### Adjustment of biaxial strain in the (001) plane to reach the required density of AlInCu2S4 (I-4)

At which biaxial strain in the (001) plane does the density of AlInCu2S4 (I-4) come to 4.205 g/cm³, within 0.005 g/cm³? Calculations with PBE+D3(BJ) in SIESTA 5.4.2 answer this. The set of permitted settings is -2, -1, 0, +1 and +2 %. Runs outside this set are not possible.

The search starts at +2 %, which gives 4.127 g/cm³. Stretching a crystal usually lowers its density. With the value too low, this points to +1 % as the next setting. Result: 4.149 g/cm³. By a linear estimate, the target lies at about -1.5 %. Running at the nearest available setting, -2 %, gives 4.233 g/cm³. From a straight line through the two latest results, the target falls at roughly -1.0 %. The closest available setting is -1 %. It yields 4.203 g/cm³. This satisfies the tolerance, so no further runs are needed. Total: four runs.